## Identification of a crystal with a specified refractive index among crystals of three elements

It is asked which of 9 crystals of three elements has a refractive index of 2.3, within 0.1. The refractive index is calculated with LDA in Quantum ESPRESSO 7.5 for one candidate at a time. All calculations were performed on structures that had been relaxed with PBEsol beforehand. Earlier calculations provide the minimum direct gap for every candidate. These values are collected in the following table.

```
candidate  structure  minimum direct gap (eV)
Cs2SiF6        Fm-3m                      7.0
CaClF         P4/nmm                      5.4
GaAlN2          P3m1                      2.9
HfSnO4          Cmmm                      2.3
NaSbO3           R-3                      2.9
Al2CO          P-6m2                      1.7
ScAl5N6         C2/m                      3.1
Rb2SiF6        Fm-3m                      7.0
NaSbO2          P4mm                      1.4
```

In earlier results for crystals of three elements, the refractive index mostly falls as the minimum direct gap rises, a larger minimum direct gap going with a lower refractive index. This trend guides the selection.

The calculation is first performed for Cs2SiF6, yielding a refractive index of 1.4. Since the value falls short of the target, a candidate with a smaller minimum direct gap is chosen, namely GaAlN2 (2.9 eV). The calculation yields 2.3. This crystal is therefore the one that was sought, and the search ends.